### Search among films with (110) faces that contain sulfur for a specified band gap

Among 11 films with (110) faces that contain sulfur, one is sought whose band gap equals 1.9 eV to within 0.1 eV. Calculations with PBEsol in GPAW are made for a single candidate at a time. The mean nearest-neighbour distance of each candidate is known from earlier calculations and is listed below.

\begin{tabular}{lrrr}
\hline
candidate & crystal structure & film & mean nearest-neighbour distance (Å) \\
\hline
MgHgS2(110) & – & 11 Å, Hg at the surface & 2.6141 \\
NbS2(110) & rutile & 8.5 Å & 2.3551 \\
LaSO(110) & Cmce & 13.4 Å & 2.2288 \\
Ga2GeS(110) & I-42d & 7.9 Å & 2.4090 \\
PbSnS2(110) & P4/mmm & 8.8 Å & 2.7987 \\
Li2S(110) & antifluorite & 4.0 Å & 2.3776 \\
CdS(110) & rock salt & 9.5 Å & 2.6147 \\
Pb2TeS(110) & P4/mmm & 6.3 Å & 2.8286 \\
La2Sc3S5(110) & – & 9 Å, La at the surface & 2.5711 \\
Mg2BeHgS4(110) & – & 11 Å, Be at the surface & 2.4269 \\
SiS2(110) & I-42d & 7.6 Å & 2.0738 \\
\hline
\end{tabular}

In earlier work on films with (110) faces that contain sulfur, those with a larger mean nearest-neighbour distance were mostly found to have a smaller band gap. Candidates are picked with this in mind.

La2Sc3S5(110) is taken first, and its band gap is 0.0 eV. The result lies below the target. The next choice, LaSO(110), has a smaller mean nearest-neighbour distance of 2.2288 Å and gives 1.6 eV. With the value below the target, a candidate with a smaller mean nearest-neighbour distance is needed, and SiS2(110) (2.0738 Å) gives 2.3 eV. On the basis of the search rule and the values obtained, the required mean nearest-neighbour distance lies between 2.0738 Å and 2.2288 Å. None of the candidates not yet calculated has a mean nearest-neighbour distance in this interval, and the search therefore stops here. The nearest value obtained was 1.6 eV, for LaSO(110).